Among 11 crystals that contain gallium, which has a formation energy of −0.438 eV/atom? We accept a deviation of 0.020 eV/atom. The formation energy comes from WC calculations in SIESTA, one candidate at a time. The table gives the known mean atomic mass of each candidate.

```
candidate     structure  mean atomic mass (u)
Ga2CdS4             I-4                  54.3
Sc4AlGaIn2N8         Cm                  38.6
GaAuPdSb           P3m1                 123.7
GaIn2SbAs2         P3m1                  95.2
GaInBiAs           Pmm2                 117.1
Ga2TeS           P4/mmm                  74.8
AlGa2As2N          P3m1                  55.0
GaInAsN             R3m                  68.4
AlGaAsP          Pmc2_1                  50.7
Ga3As2P          Pmn2_1                  65.0
GaIn5Sb4AsP          Cm                 103.1
```

Earlier results on crystals that contain gallium show mean atomic mass and formation energy rising together in most cases. So a higher mean atomic mass points to a higher formation energy. First comes Ga2TeS, with a result of −0.338 eV/atom. This lies above the target. We move to a lower mean atomic mass and pick GaInAsN (68.4 u). It gives −0.176 eV/atom. GaInAsN breaks the rule, since its result moved away from the target. The mean atomic mass alone does not decide. We continue. Since the value is too high, the next candidate has a lower mean atomic mass. That is AlGaAsP, with 50.7 u. Its result is −0.435 eV/atom. This is the crystal we looked for.